Screening crystals of space group R-3m for a target density

Which of 12 crystals of space group R-3m has a density of 4.87 g/cm³, to within 0.20 g/cm³? The density is calculated with PET-OMat-S in UPET, one candidate at a time.

For every candidate the mean atomic mass is known beforehand, as listed here.

```
candidate,mean atomic mass (u)
GaBAs2,57.6
Cu3Pt,96.4
Y2Fe17C3,52.9
Li4InAgSn2,61.0
LiVSe2,54.0
NbAgP2,65.7
BaCN2,44.3
Li3Ga2,32.1
NaYbS2,65.0
NiAgO2,49.6
AuAsO2,76.0
LaOF,58.0
```

Earlier results for crystals of space group R-3m show that those with a higher mean atomic mass mostly have a higher density. We use this to guide the choice.

For the first candidate, NbAgP2, we obtain a density of 6.37 g/cm³. That is too high, so we turn to a crystal with a lower mean atomic mass: LiVSe2, whose mean atomic mass is 54.0 u. It gives 4.81 g/cm³. With this result we have found the crystal sought, and the search ends.